Here the search runs over 12 point defects in crystals that contain molybdenum. The aim is a change in volume per atom of -0.90 %, within 0.08 %, and each candidate is calculated separately with rVV10 in the unnamed plane-wave code. Previous calculations provide the distance to the site's neighbours for all candidates. They are shown in the table that follows.

```
candidate   crystal structure                      defect  mean distance to neighbours (Å)
WMoSe3S                Pmn2_1   V-doped, cell of 24 atoms                            2.499
VMoTe3S                  P3m1  As-doped, cell of 24 atoms                            2.479
VReMo2Te8                Pmm2                    6.25% Br                            2.670
TaMo4Se10                  P1   W-doped, cell of 30 atoms                            2.574
MoS2                 P6_3/mmc   V-doped, cell of 24 atoms                            2.381
NbMoS4                     Cm  Te-doped, cell of 36 atoms                            2.774
MoSeS                   P-6m2   P-doped, cell of 24 atoms                            2.410
ZrMo3Te8                   Pm  Br-doped, cell of 24 atoms                            2.880
W2Mo2TeS7                P3m1  As-doped, cell of 36 atoms                            2.582
WMo3Te6Se2               Imm2  Sb-doped, cell of 24 atoms                            2.783
TiWMo2Te8                Imm2  As-doped, cell of 24 atoms                            2.542
Mo2SBr2                  Cmcm  Se-doped, cell of 30 atoms                            2.580
```

Within point defects in crystals that contain molybdenum, earlier results show a larger distance to the site's neighbours mostly paired with a larger change in volume per atom, and this is what guides the choice here. First we calculate P-doped MoSeS, which gives -1.00 %. Since the value is too low, the next candidate is As-doped VMoTe3S, with a larger distance to the site's neighbours of 2.479 Å. Its result is -1.41 %. With As-doped VMoTe3S the value moved the wrong way. The distance to the site's neighbours guides the search, but it does not decide everything, and we carry on. To bring the value up, we move to a larger distance to the site's neighbours and take As-doped TiWMo2Te8, at 2.542 Å. The calculation gives -0.98 %. The result meets the target of -0.90 % within the tolerance, and this crystal is the one sought.